Among 14 crystals of space group R3m, one with an elastic constant C44 of 24.95 GPa within 1.00 GPa is sought. SevenNet-l3i5 calculations in SevenNet 0.13.0 treat one candidate at a time. For each candidate, the mean nearest-neighbour distance is known from earlier calculations:

| candidate | mean nearest-neighbour distance (Å) |
|---|---|
| ScGaCuO4 | 1.989 |
| RuBiO3 | 2.079 |
| Zr2GaNi8Ag | 2.532 |
| Ga2In2SbAs3 | 2.584 |
| Zr2Hf3B4N | 2.390 |
| ScZnInO4 | 2.054 |
| GaIn4As5 | 2.623 |
| MgGaInS4 | 2.469 |
| Fe2Co2Ni | 2.474 |
| Pd5SiPb | 2.551 |
| AlGa6As4P3 | 2.423 |
| AlGa2In2P5 | 2.412 |
| In5As2P3 | 2.598 |
| Mg2PI | 2.546 |

In earlier results for crystals of space group R3m, those whose mean nearest-neighbour distance is larger mostly have a lower elastic constant C44. The selection follows this rule, restricted to crystals of space group R3m.

A first calculation for ScGaCuO4 yields 40.44 GPa. This is too high, so a crystal with a larger mean nearest-neighbour distance is next: RuBiO3, with 2.079 Å. It gives 47.07 GPa. RuBiO3 goes against the expected trend and lands further from the target. The mean nearest-neighbour distance alone does not decide, and the search goes on. The next candidate, Zr2Hf3B4N, has a larger mean nearest-neighbour distance of 2.390 Å and gives 139.42 GPa. The result for Zr2Hf3B4N moved away from the target, against the rule of thumb, so the mean nearest-neighbour distance is not all that counts. The search continues. The next candidate, GaIn4As5, has a larger mean nearest-neighbour distance of 2.623 Å and gives 20.17 GPa. A straight line through the last two results puts the target at a mean nearest-neighbour distance of about 2.614 Å. In5As2P3 comes nearest among those left (2.598 Å) and gives 25.35 GPa. With this result the crystal meets the target of 24.95 GPa, after five runs in all.